Goal: find, among 11 crystals that contain nitrogen, a crystal with a minimum direct gap of 3.567 eV, within 0.100 eV. We run LDA in SIESTA 5.4.2 on one candidate at a time. From earlier calculations we already know the mean nearest-neighbour distance for every candidate. The table lists them.

| candidate | structure | mean nearest-neighbour distance (Å) |
|---|---|---|
| AlB2N3 | Cc | 1.514 |
| ScAlN2 | I4_1/amd | 2.028 |
| YGaN2 | P-4m2 | 2.055 |
| MgSiN2 | I-42d | 1.830 |
| Hf3N4 | I-43d | 2.029 |
| BN | Fmm2 | 1.447 |
| Sc2InN3 | Immm | 2.205 |
| GaN | NiAs type | 2.122 |
| YSc2GaN4 | P1 | 2.135 |
| ScInN2 | P-3m1 | 2.255 |
| GePN3 | Amm2 | 1.687 |

Earlier results for crystals that contain nitrogen show that those with a larger mean nearest-neighbour distance mostly have a smaller minimum direct gap. We can use that to guide the choice. We begin with GaN and get a minimum direct gap of 1.870 eV. Since the result is below the target, we pick MgSiN2 with its smaller mean nearest-neighbour distance of 1.830 Å. That gives 3.598 eV. This crystal fits, and the search ends after two runs.